**Adjustment of share of Au replaced by Sn for a prescribed density of In5Ag4Au3 (Cm)**

Calculations with PBE in CP2K were used to determine the share of Au replaced by Sn at which the density of In5Ag4Au3 (Cm) reaches 9.5 g/cm³, within 0.1 g/cm³. No settings other than 0, 33.3, 66.7 and 100 % were considered in the calculations.

The value obtained in the first run, at 100 %, is 7.9 g/cm³.

The extreme setting used first gave too low a value. Consequently, only the settings on one side were left to be tried, and the run with 33.3 % followed, yielding 9.5 g/cm³.

With 9.5 g/cm³ at 33.3 %, the target is reached. The search required two runs.